The workflow calculates the mean nearest-neighbour distance of 14 crystals of space group P-6m2 that contain iridium, one at a time. It stops when a result lies within 0.01 Å of 2.56 Å. The calculations use PBEsol in VASP.

The mean atomic mass of every candidate is already known and is listed below.

```
candidate,mean atomic mass (u)
Ir3Ru7,128.42
Mn6PdIr,78.53
CuIr3,160.05
Ti6PdIr,73.23
PtIr9,192.51
PdIrRe6,176.99
Pd2Ir2SiGe,116.33
PtIr,193.65
Al2Co3Ir3,100.93
Ag3Ir,128.96
GaIr2Pb,165.34
Al3Cu3Ir2,82.00
IrRu5,116.26
NiIr3,158.84
```

For crystals of space group P-6m2 that contain iridium, earlier results show a trend. Where the mean atomic mass is higher, the mean nearest-neighbour distance is mostly larger. The choice of candidates follows this trend. CuIr3 is calculated first. It gives 2.65 Å. Since the value is too high, the next crystal needs a lower mean atomic mass. Ir3Ru7 has a mean atomic mass of 128.42 u. Its calculated value is 2.64 Å. This result is too high. The next candidate therefore has a lower mean atomic mass. It is Al2Co3Ir3, with a mean atomic mass of 100.93 u. Its result is 2.56 Å. The sought crystal has been found. No further candidates are checked.